At what biaxial strain in the (0001) plane does ZnBe5Cd3Hg3S12 (P31m) reach a minimum direct gap of 0.383 eV, to within 0.020 eV? To find out, we run PBE calculations in VASP 6.6.1 at several settings. You can choose from -4.5, -3, -1.5 and 0 %. Other settings cannot be run.

At 0 %, the first calculation comes out at 0.809 eV. With the first run at the end of the range already too high, every remaining candidate lies on one side. The workflow picks -3 % and obtains 0.569 eV. A straight line through the last two runs reaches the target at about -5.3 %. The nearest available setting is -4.5 %, which gives 0.392 eV. Since the value is within the tolerance, the workflow stops at this point.